The aim is to find the strain along [100] under uniaxial stress that gives WMo2Si6 (C222) a mean nearest-neighbour distance of 2.543 Å, to within 0.001 Å. We run calculations with PBEsol in Quantum ESPRESSO 7.5 to find it. Only the following settings are possible for the runs: -2, -1, 0, +1 and +2 %.

We begin with a run at 0 %. It gives 2.550 Å. This is above the target. We cannot yet tell which way to move. A second run at -1 % gives 2.554 Å. The last two runs give a linear estimate of about +1.7 %. The nearest available setting is +2 %. It gives 2.542 Å. This result is within the tolerance. The search took three runs in total.